Which of 11 crystals that contain osmium has a volume per atom of 12.1 Å³, within 0.2 Å³? Calculations in VASP with PBE answer this, one candidate after another.

We know the mean atomic mass of each candidate in advance. The table shows these values.

```
candidate    structure  mean atomic mass (u)
MgHfOs2C4         P4mm                  78.9
Fe3Os2C       P4_12_12                  93.3
GaOs3         P6_3/mmc                 160.1
Hf3Ti6CoOs4   P6_3/mmc                 117.3
VOs6B3              Cm                 122.5
TaOsAs2O8          I-4                  54.1
MgNbOs2C4         P4mm                  68.2
OsAsP           Pmn2_1                  98.7
LiCuOs2O6          R32                  54.7
OsSe2             Pa-3                 116.1
Os2BSb            P2_1                 128.3
```

Within crystals that contain osmium, crystals with a higher mean atomic mass mostly show a larger volume per atom. This comes from earlier results. It guides which candidate we try.

OsAsP is the first candidate. It gives a volume per atom of 16.2 Å³. Since the result is too high, the next candidate has a lower mean atomic mass. It is LiCuOs2O6, whose mean atomic mass is 54.7 u. The calculation gives 10.4 Å³. A straight line through the last two results puts the target at a mean atomic mass of about 67.6 u. Among the remaining candidates, MgNbOs2C4 comes nearest, at 68.2 u. It gives 12.1 Å³. This crystal meets the target within the tolerance. No further candidates are needed.